**Matching a target effective hole mass within crystals that contain phosphorus**

One candidate at a time, mBJ runs in VASP 6.6.1 look for a crystal among 9 crystals that contain phosphorus with an effective hole mass of 0.16 mₑ, within 0.04 mₑ. The geometries used here were relaxed with PBEsol beforehand.

The band gap of every candidate is known from earlier calculations and listed below.

| candidate | structure | band gap (eV) |
|---|---|---|
| GaInP2N4O2 | P1 | 4.094 |
| Ga4SbAs2P | P-42m | 1.023 |
| AlGa3In2P6 | Cm | 2.054 |
| LiZnPS4 | I-4 | 3.637 |
| AlIn2AsP2 | Imm2 | 1.971 |
| Ca12As3PN4 | Pm | 1.697 |
| ZnBeGe2As2P2 | C2 | 1.354 |
| Al3As2P | Cm | 2.159 |
| Al2GaSb2P | P3m1 | 0.799 |

Since a larger band gap has mostly meant a larger effective hole mass for crystals that contain phosphorus in earlier results, the next candidate is picked by its band gap. The first candidate, AlIn2AsP2, gives 0.31 mₑ. To come down, the next choice is ZnBeGe2As2P2, whose band gap of 1.354 eV is smaller. It gives 0.25 mₑ. The result is too high. Next comes Ga4SbAs2P, whose band gap is smaller (1.023 eV). It gives 0.18 mₑ. That matches the target of 0.16 mₑ, so this is the crystal sought, found after three runs.